The search concerns 10 crystals of 5 elements. The aim is to find one with a minimum direct gap of 6.421 eV ± 0.200 eV, calculating the candidates one at a time with PBE0 in VASP 6.6.1. All structures had been relaxed with PBE before these calculations.

The mean atomic mass of each candidate is already known and is listed below.

```json
[
  {"candidate": "Zn3PbTe2SeS (Cm)", "mean atomic mass (u)": 96.20},
  {"candidate": "BaSrZrSnO6 (F-43m)", "mean atomic mass (u)": 53.09},
  {"candidate": "Li2Sc2SiGe3O12 (P1)", "mean atomic mass (u)": 27.09},
  {"candidate": "Zn3GeTeSe2S (Pm)", "mean atomic mass (u)": 73.30},
  {"candidate": "Y4NbBi2SbO14 (C2/m)", "mean atomic mass (u)": 55.10},
  {"candidate": "Li2In2SiGe3O12 (P1)", "mean atomic mass (u)": 34.07},
  {"candidate": "Al4In2Sb4AsP (P3m1)", "mean atomic mass (u)": 77.54},
  {"candidate": "KZrTiBiO6 (Cm)", "mean atomic mass (u)": 48.32},
  {"candidate": "Ti2PdPtSiGe (Pmm2)", "mean atomic mass (u)": 82.99},
  {"candidate": "Zn3HgTe2SeS (Cm)", "mean atomic mass (u)": 95.37}
]
```

Previous results for crystals of 5 elements relate the two properties. Those with a higher mean atomic mass mostly have a smaller minimum direct gap, and this directs the choice.

1. The calculation for Ti2PdPtSiGe, the first candidate, yields 2.002 eV.
2. This is too low, so a crystal with a lower mean atomic mass is next: Li2In2SiGe3O12, with 34.07 u. It gives 5.356 eV.
3. Since the value is too low, the search moves to a lower mean atomic mass. Li2Sc2SiGe3O12, with 27.09 u, gives 6.553 eV.

This crystal is the one sought, and the search ends.